The goal is a minimum direct gap of 4.385 eV, within 0.070 eV, among 8 crystals that contain magnesium. The candidates are calculated one by one with r2SCAN in the unnamed code.

For each candidate, the volume per atom is known from earlier work, and the table below summarises it.

```
candidate	structure	volume per atom (Å³)
Mg2Zn3O5	Imm2	11.800
MgCd2HgS4	I-42m	24.804
MgH2	Pbcn	9.881
Mg2ZnO3	P6_3/mmc	11.091
MgHfIn2O6	P-3m1	12.669
Sr2MgWO6	I4/m	12.364
MgGeAsN	P3m1	17.948
MgTiO3	C2/m	10.438
```

To pick candidates, we rely on what earlier results for crystals that contain magnesium show: those with a larger volume per atom mostly have a smaller minimum direct gap.

For Sr2MgWO6, the first candidate, the calculation yields 3.472 eV. Below target. The next choice is MgTiO3, with a smaller volume per atom of 10.438 Å³. Its result is 3.316 eV. Contrary to the rule of thumb, MgTiO3 takes us further from the target, which shows that the volume per atom alone does not decide the outcome. We carry on from here. Because the result is too low, we choose MgH2 next, whose volume per atom of 9.881 Å³ is smaller. Its value is 4.427 eV. Since the result agrees with the target value, 4.385 eV, within the tolerance, this is the crystal we wanted.